### A scan over the pressure to reach a wanted mean nearest-neighbour distance for Sn3SeS5 (P3m1)

We want to find the pressure that brings the mean nearest-neighbour distance of Sn3SeS5 (P3m1) to 2.5963 Å, give or take 0.0007 Å, using PBE+D3(BJ) in VASP. Runs can be done at 0, 0.5, 1 and 1.5 GPa, but not at any setting in between or beyond.

A first calculation at 0 GPa yields 2.6019 Å. The current result is too high. Given that pressure usually brings the atoms closer together, the setting 1 GPa is the sensible next step, and it yields 2.5950 Å.

The runs at 0 GPa and 1 GPa fall on either side of the target. A run at 0.5 GPa, in between, gives 2.5983 Å. The target of 2.5963 Å sits between the results of two neighbouring settings, 0.5 GPa and 1 GPa, but neither result is close enough. 1 GPa is the nearer of the two, with 2.5950 Å. Joining the two results with a straight line gives an estimate of about 0.80 GPa.